The question here is which of 11 films with (101) faces that contain silicon has a surface energy of 2.096 J/m², to within 0.050 J/m². I calculated the surface energy of the candidates one after another with PET-OMat-S, using UPET 0.3.1. Table 1 lists the mean nearest-neighbour distance of each candidate, taken from earlier calculations.

| candidate | crystal structure | film | mean nearest-neighbour distance (Å) |
|---|---|---|---|
| WSi2(101) | I4/mmm | 9.0 Å | 2.5742 |
| LaMn2Si2(101) | I4/mmm | 3.7 Å | 2.4943 |
| EuCo2Si2(101) | I4/mmm | 10.9 Å | 2.3705 |
| Cu2SiO4(101) | I-42m | 3.9 Å | 1.7032 |
| PtSi4(101) | P4/nbm | 5.4 Å | 2.4157 |
| CoIrSi4(101) | P4/mmm | 6.4 Å | 2.3184 |
| LaFe2Si2(101) | I4/mmm | 15.0 Å | 2.3978 |
| Co2NiSi6(101) | I4/mmm | 11.1 Å | 2.2975 |
| Ta2Si(101) | I4/mcm | 9.8 Å | 2.5831 |
| NiRuSi4(101) | P4/mmm | 9.5 Å | 2.3518 |
| VMo4Si2Ge(101) | I4/mcm | 6.5 Å | 2.5402 |

I chose candidates using a trend seen in earlier results for films with (101) faces that contain silicon: those with a larger mean nearest-neighbour distance mostly also have a higher surface energy. I began with Cu2SiO4(101) and found a surface energy of 0.469 J/m². Since the result is below the target, the next candidate was EuCo2Si2(101), with a larger mean nearest-neighbour distance of 2.3705 Å. This gave 1.692 J/m². The value falls short of the target. I therefore chose a candidate with a larger mean nearest-neighbour distance, namely VMo4Si2Ge(101) (2.5402 Å), and obtained 2.054 J/m². The crystal thus meets the criterion, and the search was complete after three runs.